Search over biaxial strain in the (100) plane for a given mean nearest-neighbour distance of Zr2TiGeO8 (Cm)

This search varies the biaxial strain in the (100) plane for Zr2TiGeO8 (Cm). The target mean nearest-neighbour distance is 1.8910 Å, within 0.0004 Å. Each run is a calculation with PET-OMAD-S in UPET. Calculations can be done at 0, +1, +2 and +3 % and at no other setting.

The search starts at +2 %. The result is 1.8946 Å. The value is too high. We know that stretching a crystal usually moves its atoms apart. So we move to 0 %. The result is 1.8868 Å. From the last two runs, a straight line puts the target at about +1.1 %. At +1 %, the closest setting, the run gives 1.8908 Å. This is close enough. The search stops.